Selecting from crystals that contain vanadium by mean nearest-neighbour distance

Among 10 crystals that contain vanadium, the search looks for a mean nearest-neighbour distance of 1.94 Å, within 0.03 Å. Each candidate receives its own calculation with PBE in VASP.

For every candidate, the mean atomic mass is already known and appears in the table.

```
candidate          mean atomic mass (u)
V2CuAuTe4 (P-6m2)                109.10
VGeSnC (Pmm2)                     63.57
Ba2VAlS6 (P4/mmm)                 54.49
NbVWSi6 (P2)                      55.13
V3GeS4O (P-6m2)                   41.08
HfVH4 (R-3m)                      38.91
V2H (I4_1/amd)                    34.30
VN (P-62m)                        32.47
V3Al3N8 (R-3m)                    24.70
VW4Si9Ge (I4mm)                   74.11
```

For crystals that contain vanadium, earlier results link a higher mean atomic mass to a larger mean nearest-neighbour distance in most cases. The choice of the next candidate follows this trend.

A calculation for NbVWSi6, the first candidate, gives a mean nearest-neighbour distance of 2.52 Å. Too high. A candidate with a lower mean atomic mass follows, namely V3Al3N8 at 24.70 u, and yields 1.88 Å. The last two results, joined by a straight line, point to a mean atomic mass of about 27.55 u. VN (32.47 u) lies nearest and gives 1.93 Å. This matches the target of 1.94 Å, and the search ends after three runs.